A search for a set elastic constant C13 across crystals of space group P6_3mc that contain tin

We search 10 crystals of space group P6_3mc that contain tin for an elastic constant C13 of 28.2 GPa within 2.0 GPa, running PBEsol in VASP on one candidate after another.

The following table gives the formation energy of the candidates, taken from earlier calculations.

```
candidate  formation energy (eV/atom)
CsSnAs                         -0.390
KSnSb                          -0.327
Si2SnC3                         0.216
NaSnAs                         -0.313
SnC                             0.749
NaSnN                          -0.181
KSnBi                          -0.266
KSnP                           -0.369
SiSnC2                          0.390
SiSn                            0.146
```

Among crystals of space group P6_3mc that contain tin, those with a higher formation energy mostly have a higher elastic constant C13, according to earlier results. We use this to choose the next candidate.

The first candidate is NaSnAs, with an elastic constant C13 of 16.8 GPa. To raise the value, we pick a crystal with a higher formation energy, NaSnN at -0.181 eV/atom. It gives 14.6 GPa. The result for NaSnN moves away from the target, against the rule of thumb, so formation energy is not the only factor. The search continues. To raise the value, we pick a crystal with a higher formation energy, Si2SnC3 at 0.216 eV/atom. It gives 61.8 GPa. To bring the value down, we pick a crystal with a lower formation energy, SiSn at 0.146 eV/atom. It gives 28.0 GPa. This crystal meets the target of 28.2 GPa, so the search ends after four runs.